So, for LaInAg2 (Heusler), we're looking for the biaxial strain in the (110) plane where the Fermi velocity comes out at 5.979 ×10⁵ m/s, within 0.020 ×10⁵ m/s. Each run is a PBE calculation in GPAW. Here the choice is fixed in advance: a run is possible at 0, +0.75, +1.5 and +2.25 % and at no other setting.

The first run, at 0 %, gives 6.243 ×10⁵ m/s. Look at where we started: an end of the range, and the value was already too high. Only one direction is left, so we go to +1.5 %, which gives 5.971 ×10⁵ m/s. Here the result is inside the tolerance, and the search is done after two runs. If we interpolate between the runs, we'd hit exactly 5.979 ×10⁵ m/s at roughly +1.456 %.